Setting the formation energy of Ti3TaAl8 (Cm) through adjustment of the share of Ti replaced by Nb

For Ti3TaAl8 (Cm), the share of Ti replaced by Nb is sought at which the formation energy equals −0.3200 eV/atom within 0.0060 eV/atom. The search uses PBEsol as implemented in CP2K. The available runs are restricted to 0, 33.3, 66.7 and 100 %.

At 0 %, the starting point, the result is −0.3902 eV/atom. Next is 33.3 %, which gives −0.3644 eV/atom. It was chosen because the first run, at an extreme of the range, gave a value below the target, so only one side of the range was left to search.

Fitting a straight line to the last two results puts the target at roughly 91 %. The closest setting that can be used is 100 %, and it gives −0.3060 eV/atom. The runs at 33.3 % and 100 % now bracket the target. A run at the intermediate setting 66.7 % gives −0.3365 eV/atom. The target of −0.3200 eV/atom falls between the results for 66.7 % and 100 %, two neighbouring settings, and outside the tolerance of both. The search therefore closes with no setting found. The nearest result is −0.3060 eV/atom, from 100 %, and a straight-line estimate places the target at about 85 %.

For reference, the runs are summarised below in the sequence in which they were made.

| share replaced (%) | formation energy (eV/atom) |
|---|---|
| 0 | −0.3902 |
| 33.3 | −0.3644 |
| 100 | −0.3060 |
| 66.7 | −0.3365 |